We have 15 crystals of space group R3m, and we want to find one with a volume per atom of 23.2 Å³, within 0.7 Å³. The volume per atom is calculated with PBEsol in the unnamed plane-wave code, one candidate at a time.

To guide the search, we can use the mean atomic mass, which is known for all candidates. Here it is:

| candidate | mean atomic mass (u) |
|---|---|
| BaTiO3 | 46.64 |
| C3N4 | 13.15 |
| Li4ScIn2 | 43.19 |
| GeTe | 100.11 |
| GaAlAs2 | 61.64 |
| CsMgBiO3 | 69.03 |
| Al3Ga5Sb8 | 87.73 |
| Cu | 63.55 |
| MoTe2 | 117.05 |
| KCaHfBiO6 | 56.26 |
| Si3Ge | 39.22 |
| Be3N2 | 11.01 |
| InGaZnO4 | 44.85 |
| WS2 | 82.65 |
| BiFeO3 | 62.56 |

Among crystals of space group R3m, a higher mean atomic mass mostly goes together with a larger volume per atom, as earlier results show. This gives us a useful hint for choosing the next candidate. Our first choice is C3N4, and the calculation gives 9.5 Å³. Too low, so next comes CsMgBiO3 with a higher mean atomic mass of 69.03 u, giving 22.9 Å³. This matches the target of 23.2 Å³, so this crystal is the one we were looking for. The search took two runs.